Worked example: finding the pressure at which Zn2Al2O5 (P6_3/mmc) reaches a chosen lattice parameter c

In this exercise we ask at which pressure the lattice parameter c of Zn2Al2O5 (P6_3/mmc) reaches 22.0862 Å, within 0.0200 Å. We answer it with rigid-ion Morse calculations in LAMMPS 22 Jul 2025. The available settings are limited to 0, 4, 8 and 12 GPa.

Our first try is at 0 GPa, and it comes out at 22.2219 Å. The current value is too high, and pressure usually shortens the lattice parameters. Both together point to 8 GPa as the next setting. Running it gives 21.9457 Å. A straight line through the last two runs reaches the target at about 3.9 GPa. The nearest available setting is 4 GPa, and it gives 22.0759 Å. That is within the tolerance of the target, so no further runs are needed.

The table below lists every run described above, in the order in which it was made.

| pressure (GPa) | c (Å) |
|---|---|
| 0 | 22.2219 |
| 8 | 21.9457 |
| 4 | 22.0759 |